Target density within crystals that contain carbon

Target: a density of 7.1 g/cm³, within 0.4 g/cm³, among 13 crystals that contain carbon. Candidates are run one by one with MACE-MPA-0 in MACE 0.3.16. Already available for all candidates is the mean atomic mass:

```
candidate    structure  mean atomic mass (u)
HfWGeC             R3m                 111.7
Zr2TaC3          P-3m1                  66.6
Zr2Ta3C2N3        I4mm                  79.1
HfVWC3           P-3m1                  74.9
V3Ga2Fe3C2       P-4m2                  48.4
ZrSi7C8           P3m1                  24.0
Ta3CrC2       P6_3/mmc                 103.1
Zr3C2N          P6_322                  52.0
Si2SnC             R3m                  46.7
Zr2HfCN2          P3m1                  66.8
TiTa3VC5          I4mm                  70.2
Ta3C2             R-3m                 113.4
TiTa2NbV2C4         Pm                  65.3
```

Earlier results for crystals that contain carbon show that those with a higher mean atomic mass mostly have a higher density. This guides the choice here.

1. The first candidate is TiTa3VC5. Its density comes out at 11.0 g/cm³.
2. Too high. Next comes V3Ga2Fe3C2, with a lower mean atomic mass of 48.4 u, giving 7.0 g/cm³.

This is the crystal that was sought, and the search ends.